The question is at which biaxial strain in the (110) plane the band gap of CaLaAlO4 (I4mm) reaches 2.91 eV, within 0.01 eV. I answered it with optB88-vdW calculations in SIESTA. The atomic positions and cells were relaxed with PBE first, and the calculations here were run on those structures. Keep in mind that runs are only possible at 0, +1, +2 and +3 %, so the answer has to be one of those settings.

The first setting tried is 0 %, which gives 3.08 eV. That first value was too high, and because it came from the setting at the edge of the range, there's just one direction left to try. +2 % came next and gave 2.97 eV. The linear estimate from the last two runs is about +3.1 %. I used the nearest available setting, +3 %, and got 2.90 eV. This one is inside the tolerance, which ends the search.